We want to find, among 13 crystals of space group F-43m, a crystal whose band gap is 4.5 eV, allowing 0.1 eV. The band gap is calculated for one candidate after another with WC in GPAW 26.7.0. The structures used here were not relaxed with the same method. They had been relaxed earlier with PBEsol.

We already know the mean atomic mass of all candidates, as follows.

| candidate | mean atomic mass (u) |
|---|---|
| SrFePbBiO6 | 65.56 |
| TaNbMo4 | 109.61 |
| BaSrHfPbO6 | 70.66 |
| Mg4ZrSnO8 | 31.08 |
| Sc4ZnCdO8 | 34.69 |
| TaNbW4 | 168.20 |
| MgSc4ZnS8 | 37.57 |
| ScHfFe4 | 74.47 |
| ZnCdRh4O8 | 51.24 |
| Ga2AsN | 57.09 |
| Mg4TiSiO8 | 21.51 |
| ZnIn4CdO8 | 54.65 |
| Ga2AsP | 61.34 |

We are guided by earlier results for crystals of space group F-43m, in which those with a higher mean atomic mass mostly show a smaller band gap.

The first candidate is SrFePbBiO6, and its band gap comes out as 0.0 eV. That is too low, so we turn to a crystal with a lower mean atomic mass: Mg4ZrSnO8, whose mean atomic mass is 31.08 u. It gives 2.6 eV. The value falls short, so we go to Mg4TiSiO8, whose mean atomic mass of 21.51 u is lower. We obtain 4.6 eV. This is the crystal we were looking for, and the search ends here.